# A search over pressure for a target lattice parameter a in ScAlO3 (R3c)

We want to find the pressure at which ScAlO3 (R3c) has a lattice parameter a of 5.0416 Å, to within 0.0020 Å. The calculations are done with PBEsol in VASP 6.6.1. For this question, only the settings 0, 2.5, 5 and 7.5 GPa are open to us in the runs.

The first run, at 0 GPa, gives 5.0701 Å.

Known from physics: pressure usually shortens the lattice parameters. With the current value too high, the search moves to 5 GPa and obtains 5.0405 Å. Since this value is within the tolerance, we stop here, after two runs.